The search covers 13 crystals of space group Fm-3m, and ends when a candidate with an effective hole mass of 0.38 mₑ, within 0.06 mₑ, is found. Each r2SCAN calculation is done in VASP.

Earlier calculations give the following band gap for the candidates:

| candidate | band gap (eV) |
|---|---|
| K2ScAuCl6 | 2.252 |
| Ag2SeBr6 | 1.460 |
| Cs3Bi | 0.784 |
| Ca2TaBiO6 | 2.301 |
| Cs2TeBr6 | 2.248 |
| Cs3Sb | 1.247 |
| Sr2HfSnO6 | 4.859 |
| K2AgSbBr6 | 1.048 |
| Cs2RbAsBr6 | 3.178 |
| Rb2TeBr6 | 2.142 |
| KLi2InF6 | 5.184 |
| CsGaCl3 | 2.028 |
| Cs3As | 1.219 |

Among crystals of space group Fm-3m, a larger band gap has mostly gone with a larger effective hole mass in earlier results. The search uses this to pick the next candidate.

The search starts with K2ScAuCl6, which gives 0.83 mₑ. Too high, so K2AgSbBr6 is chosen next for its smaller band gap of 1.048 eV. Its result is 0.33 mₑ. The search is complete after two runs, as this is the crystal sought.